The workflow calculates the effective electron mass of 10 crystals that contain magnesium, one at a time. It stops when a result lies within 0.009 mₑ of 0.364 mₑ. The calculations use revPBE in SIESTA. The structures used here come from a prior relaxation with PBE. The following table lists the band gap of each candidate. These values come from earlier calculations.

```
candidate   structure  band gap (eV)
MgZnSi2O6          R3            4.5
MgGeO3           C2/m            2.4
MgSiO3           C2/m            4.3
Mg3ZnSe4         Cmmm            0.7
MgZn5Se3S3       P3m1            1.8
MgZnGe2O6          R3            2.8
Mg2SiGeO6          Cm            3.2
MgHgC2O6          R-3            2.3
MgZnSn2O6          R3            1.9
MgCd5Se3S3       P3m1            1.0
```

In earlier results for crystals that contain magnesium, the band gap and the effective electron mass mostly rise together. Candidates with a larger band gap are therefore expected to have a larger effective electron mass. This guides the choice.

The first candidate is MgSiO3. Its effective electron mass comes out as 0.380 mₑ.

This result is too high. The next candidate therefore has a smaller band gap. It is Mg2SiGeO6, with a band gap of 3.2 eV. Its result is 0.364 mₑ.

Its result matches the target of 0.364 mₑ within the tolerance. This crystal is the one sought.